### A wanted volume per atom for ZnO (zinc blende) by adjusting the biaxial strain in the (111) plane

The question is which biaxial strain in the (111) plane gives ZnO (zinc blende) a volume per atom of 11.91 Å³, with a tolerance of 0.02 Å³. Tersoff calculations in LAMMPS settle it. Runs are restricted to 0, +1, +2 and +3 %, and the search is confined to these settings.

A first run at 0 % yields 11.79 Å³. It is known that stretching a crystal usually gives it more volume. Because the current value is too low, the next run used +1 % and obtained 11.91 Å³. Since the result is within the tolerance, the search ends.